Here is our question. Which of 11 crystals that contain iron has a maximum atomic spin moment of 2.98 μB, within 0.01 μB? We calculate the maximum atomic spin moment for one candidate at a time, using PBE+rVV10L in VASP 6.6.1.

The next table shows one known value per candidate. It is the volume per atom, taken from earlier calculations.

```json
[
  {"candidate": "FeCo", "structure": "CsCl type", "volume per atom (Å³)": 11.35},
  {"candidate": "FePt", "structure": "P4/mmm", "volume per atom (Å³)": 13.84},
  {"candidate": "ZnCrInFe", "structure": "P4mm", "volume per atom (Å³)": 15.14},
  {"candidate": "Fe6NiPt", "structure": "P4/mmm", "volume per atom (Å³)": 12.24},
  {"candidate": "Mn2FePt", "structure": "P4/mmm", "volume per atom (Å³)": 12.83},
  {"candidate": "ZnCrGaFe", "structure": "P4mm", "volume per atom (Å³)": 13.29},
  {"candidate": "Ca2FeCuO4", "structure": "P4/mmm", "volume per atom (Å³)": 12.05},
  {"candidate": "FeNi", "structure": "P4/mmm", "volume per atom (Å³)": 11.15},
  {"candidate": "Mn2FeCo", "structure": "P4/mmm", "volume per atom (Å³)": 11.23},
  {"candidate": "ZnCrAlFe", "structure": "P4mm", "volume per atom (Å³)": 13.24},
  {"candidate": "ZnCrTlFe", "structure": "P4mm", "volume per atom (Å³)": 15.75}
]
```

We can use earlier results for crystals that contain iron. In these, a larger volume per atom usually comes with a larger maximum atomic spin moment. So the volume per atom helps us choose.

We start with Mn2FePt. The calculation gives 3.67 μB.

The result is above what we want. We turn to FeNi, which has a smaller volume per atom of 11.15 Å³. Its calculation gives 2.61 μB.

A linear estimate from the last two results places the target near a volume per atom of 11.74 Å³. The closest remaining candidate is Ca2FeCuO4, at 12.05 Å³, giving 2.97 μB.

This crystal fits. The search is over.